Finding a crystal with a given elastic constant C12 among crystals with the cubic Laves structure

This search asks which of 8 crystals with the cubic Laves structure reaches an elastic constant C12 of 113.68 GPa, within 4.00 GPa. We use SevenNet-0 in SevenNet and calculate one candidate at a time.

Earlier calculations already give the volume per atom of each candidate, as listed in the following table.

```
candidate  volume per atom (Å³)
ZrMn2                     14.51
NaBi2                     34.65
NaAs2                     22.58
HfZn2                     16.59
NaSb2                     30.40
TaFe2                     13.02
KPb2                      37.01
ThNi2                     16.29
```

Earlier results for crystals with the cubic Laves structure show that those with a larger volume per atom mostly have a lower elastic constant C12. We used this to guide our choice of candidates. The calculation for TaFe2, the first candidate, gives 127.66 GPa. That lies above the target, so we move to ThNi2, which has a larger volume per atom of 16.29 Å³. The calculation gives 121.27 GPa. A straight line through the last two results puts the target at a volume per atom of about 20.17 Å³. Of the candidates left, NaAs2 comes nearest, with 22.58 Å³, and it gives 47.66 GPa. Drawing a straight line through the last two results, we expect the target near a volume per atom of 16.94 Å³. The closest remaining candidate is HfZn2 (16.59 Å³), which yields 96.16 GPa. At this point the search comes to an end. The rule and the results so far call for a volume per atom between 16.29 Å³ and 16.59 Å³, but every candidate still untried lies outside that range. The closest value obtained was 121.27 GPa, for ThNi2.